### Finding the strain along [11-20] under uniaxial stress that gives InAuO2 (P6_3/mmc) the wanted density

We look for the strain along [11-20] under uniaxial stress at which InAuO2 (P6_3/mmc) has a density of 9.172 g/cm³, within 0.010 g/cm³, and run PET-OMat-S calculations in UPET 0.3.1 to find it. Only -2.4, -1.2, 0, +1.2 and +2.4 % are available as settings for the runs.

At 0 %, the first calculation yields 9.268 g/cm³. The current value is too high. Physics tells us that stretching a crystal usually lowers its density. On that basis we pick +1.2 % next and get 9.217 g/cm³.

A straight line through the last two points meets the target at roughly +2.3 %. At +2.4 %, the nearest setting, we get 9.166 g/cm³. This meets the target of 9.172 g/cm³ within the tolerance, which ends the search after three runs.